# Finding the pressure that gives CaMg2Sb2 (P-3m1) its wanted lattice parameter a

For CaMg2Sb2 (P-3m1), we search for the pressure that yields a lattice parameter a of 4.610 Å within 0.004 Å, running PBEsol calculations in VASP. Only the settings 0, 1, 2 and 3 GPa enter the calculations, so the answer must come from among them.

The search starts at 0 GPa, where the result is 4.642 Å.
The value so far is too high. Since pressure usually shortens the lattice parameters, the search moves to 1 GPa, which gives 4.612 Å.
This is within the tolerance of the target value, so the search ends.